Sought: a crystal among 14 films that contain aluminium whose electron affinity is 4.513 eV, within 0.060 eV. The electron affinity is obtained with HSE06@PBE in GPAW, for one candidate at a time. All calculations were performed on structures previously relaxed with PBE.

Values of the band gap from earlier calculations are given below for all candidates.

| candidate | crystal structure | film | band gap (eV) |
|---|---|---|---|
| Al4SbAsP2(010) | Cm | 4.1 Å | 2.66 |
| Al3Ga2As3P2(100) | Imm2 | 4.0 Å | 2.61 |
| AlGaS3(001) | C2/m | 6.9 Å | 2.85 |
| GaAlP2(010) | Pmc2_1 | 13.4 Å | 2.11 |
| Al2Ga2AsP3(010) | Cm | 5.9 Å | 1.76 |
| Al2TeC(11-20) | R3m | 11.0 Å | 1.35 |
| Al4N3F3(100) | C2 | 12.3 Å | 2.83 |
| AlGa2SbPN(010) | – | 7 Å, Sb at the surface | 2.17 |
| AlInAsP(11-20) | R3m | 6.2 Å | 1.12 |
| AlP(110) | zinc blende | 13.6 Å | 1.80 |
| Al2GaAs2P(010) | Imm2 | 18.0 Å | 1.69 |
| GaAl3N4(11-20) | P3m1 | 6.3 Å | 3.68 |
| Al2GaAs3(100) | I-4m2 | 6.1 Å | 0.96 |
| Al3Ga3Sb3As2P(10-10) | P31m | 18.8 Å | 0.99 |

Earlier results for films that contain aluminium show that those with a larger band gap mostly have a smaller electron affinity. This was used to guide the choice of candidates.

The search begins with GaAl3N4(11-20), which gives 3.039 eV. The last value lies below the target. Moving to a smaller band gap, Al2GaAs2P(010) (1.69 eV) is calculated, and 3.980 eV is obtained. With the result too low, Al2GaAs3(100) is taken next, as its band gap of 0.96 eV is smaller. It gives 4.688 eV. A straight line through the last two results puts the target at a band gap of about 1.14 eV. Of the remaining candidates, AlInAsP(11-20) comes closest with 1.12 eV, and it gives 4.532 eV. A value of 4.532 eV is obtained for AlInAsP(11-20), which meets the target after four runs.